**Tuning the strain normal to the plane of AlMo3 (Pm-3n) by biaxial strain in the (001) plane**

Looking for the biaxial strain in the (001) plane that gives AlMo3 (Pm-3n) a strain normal to the plane of −0.57 % (within 0.10 %). Using PET-OMAD-S in UPET 0.3.1. We can compute at -2.4, -1.2, +1.2 and +2.4 % and at no other settings.

First calculation at −1.2 % gives 0.61 %.

So far the value is too high. We know that a crystal that is stretched in a plane usually gets thinner across it. That points to +1.2 %, which gives −0.59 %. This meets the target of −0.57 %. Done after two runs.